The aim is to find the biaxial strain in the (111) plane at which Fe (bcc) has a volume per atom of 12.2 Å³ to within 0.1 Å³. Each run is a PET-OMat-S calculation in UPET 0.3.1. No settings other than 0, +1.5, +3 and +4.5 % can be run.

The search begins at +1.5 %, with a result of 11.7 Å³. The search moves to +3 %, because the value is too low and stretching a crystal usually gives it more volume. The result there is 11.9 Å³. A straight line through the last two runs reaches the target at about +5.2 %. The nearest available setting is +4.5 %, which gives 12.2 Å³. This meets the target within the tolerance, which ends the search.